# Searching crystals of space group P4/mmm that contain oxygen for a target volume per atom

Task: among 12 crystals of space group P4/mmm that contain oxygen, find one whose volume per atom is 11.5 Å³, within 0.2 Å³. Candidates are computed one after another. We use MACE-MPA-0 in MACE. For every candidate, the mean atomic mass is already known. It is listed below.

```
candidate    mean atomic mass (u)
RbCa2Nb3O10                  37.8
CaTi3O6                      28.0
Ca2LiGaO4                    27.6
Rh2Pb2O5                     77.8
CrMoO6                       30.5
Mg5ZnO6                      23.6
RuSnPb2O6                    73.0
Y2TiCoO6                     38.1
ScNbPb2O6                    64.8
BaZrAl2O6                    37.9
Sr3Hf2TaO9                   63.0
Pt2SeO                      121.3
```

Among crystals of space group P4/mmm that contain oxygen, a higher mean atomic mass mostly goes with a larger volume per atom. Earlier results show this. We use it to pick the next candidate.

The first candidate is Pt2SeO. Its volume per atom comes out as 15.5 Å³. This is too high. So a crystal with a lower mean atomic mass comes next. That is ScNbPb2O6, with a mean atomic mass of 64.8 u. It gives 13.9 Å³. Too high. The next candidate needs a lower mean atomic mass. We take Mg5ZnO6, at 23.6 u. The result is 9.7 Å³. The linear estimate from the last two results is a mean atomic mass of about 41.3 u. The closest remaining candidate is Y2TiCoO6, with 38.1 u. Its result is 11.5 Å³. This crystal meets the target of 11.5 Å³. The search stops here.